We look for the share of Al replaced by Ga at which Al2InN3 (Cmc2_1) has a mean nearest-neighbour distance of 1.995 Å, within 0.005 Å. The runs use SevenNet-0 in SevenNet. Admissible settings: 0, 25, 50, 75 and 100 %. No intermediate values can be computed.

At 25 %, the first run yields 1.955 Å. Too low. To find the direction, a second run follows at 0 %, with the result 1.951 Å. The last step went the wrong way, so the next run is at 50 %, on the other side. It gives 1.960 Å. The last step went the right way but not far enough, so the next run is at 75 %, further on. It gives 1.977 Å. Since the last step fell short, 100 % is tried next. The result is 2.004 Å. Between 75 % and 100 % there is no further setting, and the target 1.995 Å falls between their results. Neither is within the tolerance. The best available setting is 100 %, which gives 2.004 Å. Interpolating linearly gives an estimate of about 92 %.